The goal is a shear modulus of 39 GPa, with a tolerance of 4 GPa, among 11 crystals of three elements. We work through them one by one with SevenNet-0 calculations in SevenNet 0.13.0.

The table below lists the mean nearest-neighbour distance for every candidate, taken from earlier calculations.

```json
[
  {"candidate": "Zr6CuAu2", "structure": "C2/m", "mean nearest-neighbour distance (Å)": 2.9644},
  {"candidate": "TiNb2C3", "structure": "P-3m1", "mean nearest-neighbour distance (Å)": 2.2174},
  {"candidate": "MnCr2Sb3", "structure": "P-3m1", "mean nearest-neighbour distance (Å)": 2.7319},
  {"candidate": "Lu5Sc3Te", "structure": "P-62m", "mean nearest-neighbour distance (Å)": 3.1542},
  {"candidate": "AlGa3O6", "structure": "R3", "mean nearest-neighbour distance (Å)": 1.9262},
  {"candidate": "In2CO", "structure": "P3m1", "mean nearest-neighbour distance (Å)": 2.1982},
  {"candidate": "Pd6Si2Ge", "structure": "P-62c", "mean nearest-neighbour distance (Å)": 2.4859},
  {"candidate": "TaPO4", "structure": "Cmmm", "mean nearest-neighbour distance (Å)": 1.7883},
  {"candidate": "Al2NiPd", "structure": "P2_1/m", "mean nearest-neighbour distance (Å)": 2.4699},
  {"candidate": "AlGaO3", "structure": "R3m", "mean nearest-neighbour distance (Å)": 1.9078},
  {"candidate": "WMo3C4", "structure": "Pmm2", "mean nearest-neighbour distance (Å)": 2.1958}
]
```

Among crystals of three elements, a larger mean nearest-neighbour distance has mostly gone with a lower shear modulus in earlier results, so we can use the mean nearest-neighbour distance as a guide. First we calculate TaPO4. The result is 80 GPa. We're over the target, so the next candidate should have a larger mean nearest-neighbour distance. In2CO has 2.1982 Å, and it comes out at 36 GPa. This result falls within the tolerance, which makes this crystal the one being looked for.